For GaN (zinc blende), which pressure brings the width of the top valence band to 3.69 eV, give or take 0.02 eV? We find out by running PBE in the unnamed code. Calculations can be done at -2, -1, 0, 0.3, 0.7, 1.5, 3, 5, 7.5 and 10 GPa and at no other settings.

At 0 GPa, the first result is 3.50 eV. That is too low, and one run cannot tell us which way to go, so we try 0.7 GPa next. It gives 3.52 eV.

From a linear estimate, the target should lie near 6.65 GPa. The closest setting available is 7.5 GPa, giving 3.70 eV. This is within the tolerance, and no further runs are needed.